Finding the share of Si replaced by Ge that gives Si3Sn (P3m1) the wanted volume per atom

Using UPET with PET-OMat-S, I searched for the share of Si replaced by Ge at which the volume per atom of Si3Sn (P3m1) comes to 27.1 Å³, within 0.2 Å³. The runs are limited to the following settings: 0, 33.3, 66.7 and 100 %.

Starting point 33.3 %, result 24.9 Å³.

That's too low, and one run doesn't show which way to go, so the next is at 66.7 %. It gives 25.8 Å³.

The last step went the right way but not far enough, so next is 100 %, further on. It gives 27.1 Å³.

That is within the tolerance, so the search stops here.